Which of 10 films with (11-20) faces has an ionisation energy of 4.57 eV, within 0.20 eV? To answer this, the ionisation energy was calculated one candidate at a time using HISS in the unnamed code. All calculations were done on structures that had previously been relaxed with r2SCAN. For each of the candidates, the band gap had already been calculated previously, and the values are listed below.

| candidate | crystal structure | film | band gap (eV) |
|---|---|---|---|
| PbTe(11-20) | NiAs type | 11.2 Å | 0.36 |
| ZnMoN2(11-20) | P6_3/mmc | 7.2 Å | 1.12 |
| CuSiAsS(11-20) | R3m | 3.8 Å | 2.28 |
| Al3InBAs5(11-20) | R3m | 5.9 Å | 0.79 |
| MgZn2N2(11-20) | P-3m1 | 5.0 Å | 1.32 |
| Ca2SF2(11-20) | P-3m1 | 9.7 Å | 4.30 |
| GaInF6(11-20) | R-3 | 12.9 Å | 6.73 |
| MnNiF6(11-20) | R-3 | 9.9 Å | 0.79 |
| Al3GaP2N2(11-20) | P3m1 | 3.5 Å | 3.94 |
| Ga4BSb2As3(11-20) | R3m | 6.0 Å | 0.72 |

Earlier results for films with (11-20) faces show that those with a larger band gap mostly also have a higher ionisation energy, and this trend was used to guide the choice of candidates.

1. Starting with Al3GaP2N2(11-20), the ionisation energy comes out as 6.71 eV.
2. This is too high, so the next candidate should have a smaller band gap: CuSiAsS(11-20), with a band gap of 2.28 eV, which gives 6.10 eV.
3. The result is too high, which points to a smaller band gap. The next candidate is therefore ZnMoN2(11-20), with a band gap of 1.12 eV, and it gives 4.47 eV.

Since this result lies within the tolerance, this crystal is the one being looked for, and the search was complete after three runs.